This search looks for a maximum zone-centre phonon frequency without LO shift of 349 cm⁻¹, within 10 cm⁻¹, among 13 crystals of space group P3m1. Each candidate is calculated in turn, using PET-OMat-S in UPET.

Earlier calculations provide the bulk modulus for all candidates, as listed here.

```
candidate    bulk modulus (GPa)
HfMoCN                   286.64
Ge5Pb3                    40.01
Al2In4Sb3P3               49.48
Hg6TeS5                   44.92
Mg3Zn3SeS5                58.48
MgMnO2                   106.83
Ga3InSb2As2               47.72
GaCuAg                    91.10
TaNbMoP3                 194.91
Zn2Hg2TeS3                48.72
AlCuRh                   147.18
NbAl2Co8Ag               159.41
ZnCoO2                   132.39
```

The choice follows a trend seen in earlier results for crystals of space group P3m1. When the bulk modulus is higher, the maximum zone-centre phonon frequency without LO shift is mostly higher too. Candidate 1 is HfMoCN, with a result of 728 cm⁻¹. The result is above the target. Next is GaCuAg, whose bulk modulus is lower, at 91.10 GPa. It gives 191 cm⁻¹. A straight line through the last two results points to a bulk modulus of about 148.63 GPa. So AlCuRh, with 147.18 GPa, is next. This gives 355 cm⁻¹. This is the crystal the search looked for.